The search seeks, among 9 films that contain chlorine, one with an ionisation energy of 7.684 eV to within 0.080 eV, calculating each candidate in turn with HSE06@PBE in GPAW 26.7.0. Structural relaxation preceded the calculations and was done with PBEsol. The band gap of each candidate, known from earlier calculations, is listed below.

```json
[
  {"candidate": "CsRbCl2(10-10)", "crystal structure": "P-3m1", "film": "4.0 Å", "band gap (eV)": 5.691},
  {"candidate": "CsSrCl3(110)", "crystal structure": "Cmcm", "film": "12.4 Å", "band gap (eV)": 6.072},
  {"candidate": "Li3AgPCl(11-20)", "crystal structure": "R3m", "film": "3.5 Å", "band gap (eV)": 2.023},
  {"candidate": "BaSrCl4(101)", "crystal structure": "P4/mmm", "film": "4.1 Å", "band gap (eV)": 6.266},
  {"candidate": "Mg3H2Cl4(100)", "crystal structure": "–", "film": "7 Å, Cl at the surface", "band gap (eV)": 5.678},
  {"candidate": "RbCl(110)", "crystal structure": "CsCl type", "film": "8.2 Å", "band gap (eV)": 5.447},
  {"candidate": "RbK5Cl6(010)", "crystal structure": "C2/m", "film": "6.7 Å", "band gap (eV)": 5.359},
  {"candidate": "K2BrCl(11-20)", "crystal structure": "R-3m", "film": "4.5 Å", "band gap (eV)": 5.385},
  {"candidate": "Al2Ga2P3Cl3(100)", "crystal structure": "C2", "film": "20.5 Å", "band gap (eV)": 1.949}
]
```

For films that contain chlorine, earlier results indicate that the ionisation energy mostly rises with the band gap: a larger band gap usually means a higher ionisation energy. This informs the selection.

1. Starting with K2BrCl(11-20), the result is 6.765 eV.
2. Too low, so the search turns to a larger band gap, choosing BaSrCl4(101) (6.266 eV), which gives 8.018 eV.
3. The last two results, joined by a straight line, point to a band gap near 6.031 eV. Among those left, CsSrCl3(110) at 6.072 eV is closest, and it gives 7.697 eV.

This crystal meets the criterion, and the search concludes after three runs.